Crystals of space group P3m1: locating a target mean nearest-neighbour distance

This entry seeks, among 10 crystals of space group P3m1, one with a mean nearest-neighbour distance of 2.182 Å, within 0.020 Å. The mean nearest-neighbour distance is calculated for one candidate at a time with PET-OMat-S in UPET.

For every candidate the mean atomic mass is already available:

| candidate | mean atomic mass (u) |
|---|---|
| Ga2In2As3P | 78.10 |
| Ta3NbN2 | 110.63 |
| Ga3As2P | 65.00 |
| FePdPt | 119.12 |
| Ta3NbNi8 | 92.11 |
| Cu3AgPt2 | 114.78 |
| Mg4Se3S | 45.77 |
| Al5InAs6 | 58.27 |
| Si7C | 26.08 |
| ZnCoO2 | 39.08 |

The choice is guided by earlier results for crystals of space group P3m1: those with a higher mean atomic mass mostly have a larger mean nearest-neighbour distance. The first candidate is Cu3AgPt2, with a mean nearest-neighbour distance of 2.622 Å. Too high a value calls for a lower mean atomic mass. The candidate Mg4Se3S, with 45.77 u, is calculated next and gives 2.542 Å. Since the result exceeds the target, Si7C follows, its mean atomic mass being lower at 26.08 u. The result is 2.191 Å. This crystal matches the target of 2.182 Å and is the one that was looked for. The search ends after three runs.